Calculations with PBE (unnamed code) are used to find the biaxial strain in the (0001) plane that brings the volume per atom of Zr2HfNb2N5 (R3m) to 11.30 Å³, within 0.02 Å³. Calculations are available only at the following settings: -1.6, -0.8, 0, +0.8 and +1.6 %.

The first setting, +0.8 %, yields 11.60 Å³.

The current value is too high. Since stretching a crystal usually gives it more volume, the next run uses 0 % and gives 11.50 Å³.

The linear estimate is -1.60 %. The nearest setting, -1.6 %, is calculated next and gives 11.31 Å³.

This lies within the tolerance, and the search ends.

The table below lists every run in the sequence in which it was carried out.

| strain (%) | volume per atom (Å³) |
|---|---|
| 0.8 | 11.60 |
| 0 | 11.50 |
| -1.6 | 11.31 |